Which of these 10 crystals of space group Pm that contain phosphorus has a band gap of 1.4 eV, give or take 0.1 eV? We go through them one by one, computing the band gap with LAK in VASP. To start with, this is the volume per atom of each candidate from earlier calculations:

```
candidate     volume per atom (Å³)
Ga2In2SbAs2P                 27.78
Na2AsPH8O10                   9.73
Y3Sc3FeSbP                   23.50
Al3BAs2P2                    19.61
GaIn2BP4                     21.09
Ga4SbAs2P                    24.77
AlIn3P4                      25.10
Al3GaAs2P2                   22.18
Al3InAs2P2                   23.50
Al2GaInP4                    22.21
```

We lean on earlier results for crystals of space group Pm that contain phosphorus here, which show that those with a larger volume per atom mostly have a smaller band gap.

First up is Y3Sc3FeSbP, which gives 0.0 eV. We're below the target, so we pick Al3BAs2P2, whose volume per atom of 19.61 Å³ is smaller. That gives 1.4 eV. That matches the target of 1.4 eV, so this is the crystal the search was after.